The aim was a mean nearest-neighbour distance of 2.601 Å for CaMgCd2Cl8 (P2/m), to within 0.001 Å, by adjusting the shear strain between [010] and [100]. The calculations used PBE+D3(BJ) in VASP. Runs are possible at 0, +1.12, +2.25 and +3.38 % and at no other settings.

At 0 %, the calculation gives 2.607 Å. Since the starting point was an extreme setting and the result was too high, the search can only move in one direction. The next candidate is +1.12 %, and it yields 2.604 Å. Linearly, the target would be reached at about +2.2 %. The nearest setting available is +2.25 %, and it yields 2.601 Å. This agrees with 2.601 Å within the tolerance, so no further runs are needed.